**Mean nearest-neighbour distance of TiAl2Cu (Imm2) as a function of strain along [010] under uniaxial stress**

This section determines the strain along [010] under uniaxial stress at which the mean nearest-neighbour distance of TiAl2Cu (Imm2) reaches 2.666 Å, within 0.001 Å. The question is answered by calculations with PBE in Quantum ESPRESSO. The set of permitted settings comprises 0, +1.5, +3 and +4.5 % and nothing beyond these.

The starting point is 0 %, which gives 2.657 Å. The result so far is too low. The relation that stretching a crystal usually moves its atoms apart determines the side on which the search continues, and the calculation at +3 % yields 2.668 Å.

The target is enclosed by the values obtained at 0 % and +3 %. A run at +1.5 %, situated between the two, produces 2.666 Å. This agrees with the target within the tolerance, so no further calculation is required.